Here, 13 crystals of space group Pmmn are candidates, and the task is to find one whose volume per atom is 23.39 Å³, within 0.50 Å³. Volume per atom is calculated for each in turn with PBEsol in GPAW. The mean atomic mass of each candidate is already known and is listed below.

| candidate | mean atomic mass (u) |
|---|---|
| LiPb | 107.07 |
| NaCN | 16.34 |
| HfNb3Ge4 | 93.47 |
| Ag3Sn | 110.58 |
| HfNb3Si4 | 71.19 |
| HfTiGe2 | 92.90 |
| Al4CuIr | 60.62 |
| ZrHfSi2 | 81.47 |
| HfNb3C4 | 63.16 |
| RuB2 | 40.90 |
| Cs3AgGe4 | 99.64 |
| SrCu2O3 | 43.78 |
| HfTaSi2 | 103.90 |

Among crystals of space group Pmmn, a higher mean atomic mass has mostly gone with a larger volume per atom in earlier results. The search uses this as a guide.

First, HfNb3C4 is calculated, giving 11.26 Å³. Too low. Next comes LiPb, whose mean atomic mass is higher at 107.07 u, and it gives 23.06 Å³. Here the result falls within the tolerance, identifying this crystal as the one looked for.